We ask at which pressure the band gap of HgS (P3_221) reaches 2.53 eV, within 0.03 eV, and answer this with calculations using DD-r2SCANH in VASP. We take the geometries from an earlier relaxation with HSE06+D3. Runs are available at 0, 0.5, 1, 1.5 and 2 GPa and at no other settings.

The first run, at 0 GPa, gives 2.72 eV. With the first run at the edge of the range and its value too high, every remaining candidate lies on one side. The search turns to 1 GPa and obtains 2.39 eV. The two most recent runs define a straight line that meets the target at about 0.58 GPa. The run at 0.5 GPa, the nearest available setting, gives 2.54 eV. This is within the tolerance of the target value, so the search ends.